At which biaxial strain in the (001) plane does the mean nearest-neighbour distance of BiFeO3 (P4mm) come to 1.9913 Å, within 0.0004 Å? I answered this with rev-vdW-DF2 calculations in VASP. The available settings are -1.6, -0.8, 0, +0.8 and +1.6 %. No runs are possible between or beyond these values.

I started at -0.8 %, which gave 1.9932 Å.

The current value is too high. Stretching a crystal usually moves its atoms apart, so I chose -1.6 % as the next setting. It gave 1.9912 Å.

So -1.6 % is the setting I was looking for: it gives 1.9912 Å. The search ended after two runs.

Interpolating between the runs, I estimate that exactly 1.9913 Å would be reached at about -1.560 %.